## The biaxial strain in the (001) plane that gives Cs2RbBiF6 (Fm-3m) a chosen density

This entry finds the biaxial strain in the (001) plane at which the density of Cs2RbBiF6 (Fm-3m) reaches 4.574 g/cm³, within 0.009 g/cm³. Calculations with PET-OMat-S in UPET 0.3.1 supply each value. Only the settings -0.8, 0, +0.8 and +1.6 % are available for this search.

At 0 %, the first calculation gives 4.521 g/cm³. The value so far is too low. Since stretching a crystal usually lowers its density, the search moves to -0.8 %, which gives 4.580 g/cm³. The search stops at -0.8 %, which gives 4.580 g/cm³ and so meets the target. It needed two runs. Interpolation between the runs places exactly 4.574 g/cm³ at about -0.719 %.